**Finding the thickness of a film with (0001) faces that gives SiO2 (P3_221) the wanted band gap**

We look for the thickness of a film with (0001) faces that gives SiO2 (P3_221) a band gap of 4.555 eV, within 0.010 eV. Each run is an r2SCAN calculation in GPAW 26.7.0. Pick the setting from this list: 5.5, 7.3, 9.1 and 10.9 Å. Other values cannot be run.

The first run is at 9.1 Å. It gives 4.512 eV. The value is too low. We do not yet know the direction. A second run at 10.9 Å gives 4.549 eV. This is close enough to 4.555 eV. We stop after two runs.